At which strain along [110] under uniaxial stress does the volume per atom of WMoN (I4_1md) reach 11.897 Å³, within 0.008 Å³? We answer this with a series of PBEsol calculations in VASP 6.6.1. Runs were possible at -2, -1, 0, +1 and +2 % and at no other settings, which limits the question to these points.

At 0 %, the initial run gives 11.853 Å³. The value so far was too low. Because stretching a crystal usually gives it more volume, the next run used +2 %, which gave 11.938 Å³. Drawing a straight line through the last two results places the target near +1.0 %. The run at +1 %, the nearest possible setting, gives 11.894 Å³. This meets the target of 11.897 Å³ within the tolerance, and the search stops.